At which strain along [001] under uniaxial stress does the density of Zr3HfO8 (P1) reach 6.752 g/cm³, within 0.010 g/cm³? Calculations with MACE-MPA-0+D3(BJ) in MACE 0.3.16 are used to find out. For this, the options are -3, -1.5, 0, +1.5 and +3 %, with nothing outside that list.

The first run, at 0 %, gives 6.713 g/cm³. -3 % comes next, because the value is too low and stretching a crystal usually lowers its density. This run gives 6.852 g/cm³. A straight line through the last two runs reaches the target at about -0.8 %. The nearest available setting is -1.5 %, which gives 6.778 g/cm³. Between -1.5 % and 0 %, two adjacent settings, the result passes 6.752 g/cm³, yet neither one lands within tolerance. The nearest is -1.5 %, giving 6.778 g/cm³. A linear estimate places the crossing near -0.9 %.

Here are all the runs from above, in the order they were carried out.

| strain (%) | density (g/cm³) |
|---|---|
| 0 | 6.713 |
| -3 | 6.852 |
| -1.5 | 6.778 |